**Tuning the volume per atom of BaFe2AsP (I4mm) by strain along [110] under uniaxial stress**

For BaFe2AsP (I4mm), which strain along [110] under uniaxial stress gives a volume per atom of 18.75 Å³, within 0.02 Å³? Each run is an r2SCAN calculation in VASP. Runs can be made only at 0, +1.2, +2.4 and +3.6 %. Settings in between cannot be run.

At 0 %, the first run gives 18.59 Å³.
Because stretching a crystal usually gives it more volume and the current value is too low, the next setting to try is +1.2 %. This yields 18.69 Å³.
The last two runs define a straight line. It hits the target near +1.9 %. The run at +2.4 %, the nearest setting, gives 18.79 Å³.
The target of 18.75 Å³ sits between two neighbouring settings, +1.2 % and +2.4 %. Neither result is within the tolerance. The best available choice is +2.4 %, which gives 18.79 Å³. A linear estimate places the target at about +1.9 %.